## Target volume per atom of Cd4TeSeS2 (Amm2): determination of the biaxial strain in the (100) plane

Calculations with Stillinger-Weber in LAMMPS 22 Jul 2025 determine the biaxial strain in the (100) plane at which the volume per atom of Cd4TeSeS2 (Amm2) comes to 27.92 Å³, within 0.06 Å³. Runs can be performed at -1.6, -0.8, 0, +0.8 and +1.6 % and at no other setting.

Starting at 0 % gives 27.66 Å³. With the value too low and given that stretching a crystal usually gives it more volume, the next run uses +1.6 %. It gives 28.24 Å³. The last two runs, joined by a straight line, reach the target at about +0.72 %. The run at +0.8 %, the nearest setting, yields 27.95 Å³. The result is within the tolerance, so the search stops here, after three runs.

All runs described above, in order of execution:

| strain (%) | volume per atom (Å³) |
|---|---|
| 0 | 27.66 |
| 1.6 | 28.24 |
| 0.8 | 27.95 |